Search over biaxial strain in the (0001) plane for a given mean nearest-neighbour distance of CdZnS2 (P3m1)

The aim of this series of runs is to find the biaxial strain in the (0001) plane at which the mean nearest-neighbour distance of CdZnS2 (P3m1) reaches 2.3577 Å, within 0.0020 Å. Each run is an AM05 calculation in Quantum ESPRESSO 7.5. Because runs are possible only at -2.4, -1.2, 0, +1.2 and +2.4 %, any setting outside this list lies beyond what the data set can address.

At 0 %, the starting point, the calculation yields 2.3769 Å. The result up to here was too high. Given that stretching a crystal usually moves its atoms apart, the appropriate next setting was -1.2 %, and it gave 2.3677 Å. A linear estimate from the last two runs places the target near -2.5 %, so the next run is made at the nearest available setting, -2.4 %. It yields 2.3585 Å. This is within the tolerance of the target, so the search ended here after three runs.